## Finding the biaxial strain in the (0001) plane that gives NaAlO2 (R-3m) the wanted minimum direct gap

We looked for the biaxial strain in the (0001) plane at which the minimum direct gap of NaAlO2 (R-3m) comes to 5.00 eV, give or take 0.03 eV. All runs were done with PBE in VASP 6.6.1. Keep in mind that results exist only at -2.4, -1.2, 0, +1.2 and +2.4 %.

A first calculation at 0 % comes out at 4.76 eV.

The target is higher than that, but one point isn't enough to know which way to go. A run at -2.4 % gives 4.98 eV.

This lands within the tolerance around the target of 5.00 eV, so no further runs are needed.